The task is to find the biaxial strain in the (0001) plane at which Zn3HgS4 (P3m1) has a volume per atom of 20.72 Å³, give or take 0.06 Å³. We use r2SCAN in the unnamed plane-wave code and try one setting after another. Only -2, -1, 0, +1 and +2 % are available as settings for the runs, and any answer must be chosen from among them.

We begin with a first run at 0 %, which gives 21.03 Å³.

Because the current value is too high, we need to push it the other way. Here a basic physical fact helps: stretching a crystal usually gives it more volume. Following it, we choose -1 % and obtain 20.75 Å³. That result is close enough to the target, 20.72 Å³, and the search ends after two runs.